For YScGaN3 (P3m1) we are looking for the biaxial strain in the (0001) plane that gives a band gap of 0.76 eV, with a tolerance of 0.01 eV. The calculations use PBE in FLEUR. The crystal structures were relaxed beforehand with PBEsol, and these calculations start from those structures. The list of possible settings is short: -3.6, -2.4, -1.2 and 0 %. Nothing outside that list can be run.

Starting at 0 %, we get 0.80 eV. Since the first run sat at one end of the range and its value was already too high, there is only one direction left to go. So we move to -1.2 %, which gives 0.77 eV. This is close enough to 0.76 eV, and we can stop after two runs.